Target: a volume per atom of 30.015 Å³ within 0.800 Å³, among 13 crystals of four elements. Each candidate is calculated in turn with PET-MAD-S 1.6+D3(BJ) in UPET. Known mean atomic mass of each candidate:

| candidate | mean atomic mass (u) |
|---|---|
| TiSi4GeN8 (F-43m) | 24.6 |
| LaBe2N2Cl (P-6m2) | 36.7 |
| HfSiGeN4 (P2_1/m) | 47.9 |
| Al8Te4Se3S (P3m1) | 62.2 |
| In2CuAgSe4 (Aem2) | 89.6 |
| HfSi3Ge2N8 (Pm) | 37.1 |
| Zr4Hf3SnS16 (C2/m) | 63.8 |
| Zn2BeHg2Te5 (R3m) | 117.9 |
| AlInAsP (P3m1) | 61.9 |
| Zr2SiGeO8 (Pmmm) | 34.3 |
| Al2In2As3P (Cm) | 67.4 |
| H25C23NO4 (P-1) | 7.2 |
| Bi2Sb2Te3S3 (Cm) | 114.0 |

The search is guided by earlier results for crystals of four elements: where the mean atomic mass is higher, the volume per atom is mostly larger as well.

The first candidate, Zr2SiGeO8, gives 10.814 Å³.

Below the target, so a higher mean atomic mass is tried next. Bi2Sb2Te3S3, at 114.0 u, gives 29.547 Å³.

Close enough to 30.015 Å³, so this is the crystal sought.